The biaxial strain in the (0001) plane at which LaPt5 (P6/mmm) reaches a chosen density

We look for the biaxial strain in the (0001) plane that brings the density of LaPt5 (P6/mmm) to 16.6 g/cm³, allowing a deviation of 0.1 g/cm³. The runs are PBEsol calculations carried out in VASP 6.6.1. Calculations are available only at -3, -1.5, 0, +1.5 and +3 %, so the answer has to be chosen from among these settings.

The search opens with a run at 0 %, which gives 16.9 g/cm³. We know that stretching a crystal usually lowers its density. With the value so far too high, this tells us to continue with +1.5 %, and that run yields 16.6 g/cm³. This meets the target of 16.6 g/cm³ within the tolerance, which ends the search.